At which biaxial strain in the (0001) plane does the band gap of Ga3As2P (P3m1) come to 1.039 eV, within 0.010 eV? We run r2SCAN+D3(BJ) calculations in GPAW to find out. A relaxation with PBE provides the crystal structures for these calculations. We restrict the search to 0, +0.5, +1 and +1.5 %, since the setup allows runs at these settings only.

We start at +1 % and get 0.932 eV.

This is too low, and one run does not show which way to go, so we make a second run at +0.5 %. It gives 0.989 eV.

By a linear estimate, the target lies at about +0.06 %. The run at 0 %, the nearest available setting, gives 1.040 eV.

That meets the tolerance, and the search for 1.039 eV ends here.